To find which of 12 crystals of four elements reaches an effective hole mass of 0.42 mₑ within 0.04 mₑ, candidates are calculated in turn with PBE+rVV10L in VASP. The crystal structures used here had been relaxed beforehand with PBE. Previous calculations supply the band gap of all candidates, as shown in the table below.

```json
[
  {"candidate": "ZrTi2Pb3O9 (Cmm2)", "band gap (eV)": 2.15},
  {"candidate": "YScGa2N4 (R3m)", "band gap (eV)": 0.73},
  {"candidate": "CsTlHBr (P4mm)", "band gap (eV)": 1.73},
  {"candidate": "Si6GeSnC8 (Cm)", "band gap (eV)": 0.79},
  {"candidate": "ScAlGa2N4 (R3m)", "band gap (eV)": 1.27},
  {"candidate": "TiSnPb2O6 (R3m)", "band gap (eV)": 2.48},
  {"candidate": "NaLuSeS (I4_1md)", "band gap (eV)": 1.92},
  {"candidate": "MgAlInO4 (R3m)", "band gap (eV)": 2.41},
  {"candidate": "Y6ScInN8 (P2/m)", "band gap (eV)": 0.49},
  {"candidate": "Sr2HfTiO6 (Amm2)", "band gap (eV)": 2.79},
  {"candidate": "ZrHf2Pb3O9 (Cmm2)", "band gap (eV)": 2.19},
  {"candidate": "CsTlIBr (P4/mmm)", "band gap (eV)": 2.74}
]
```

Among crystals of four elements, a larger band gap has mostly gone together with a larger effective hole mass in earlier results, and the search uses this as a guide. The first candidate is Si6GeSnC8, and its effective hole mass comes out as 0.54 mₑ. The result lies above the target, so the next choice is YScGa2N4, with a smaller band gap of 0.73 eV. This gives 0.48 mₑ. The value is above the target. The next candidate therefore has a smaller band gap: Y6ScInN8, at 0.49 eV, gives 0.44 mₑ. With a result of 0.44 mₑ, Y6ScInN8 meets the target of 0.42 mₑ. The search took three runs.